Finding the biaxial strain in the (100) plane that gives Ni2B (I4/mcm) the volume per atom I want

The aim is to locate the biaxial strain in the (100) plane for which the volume per atom of Ni2B (I4/mcm) comes to 8.396 Å³ within 0.020 Å³, using PET-OMAD-S in UPET. The choice is restricted to -2, -1, 0, +1 and +2 %, since those are the only settings at which runs can be made.

The first run, at +1 %, gives 8.577 Å³. The value so far is too high, and since stretching a crystal usually gives it more volume, the next setting to try is -1 %, which gives 8.405 Å³. With 8.405 Å³ at -1 %, the target of 8.396 Å³ is reached within tolerance, which took two runs.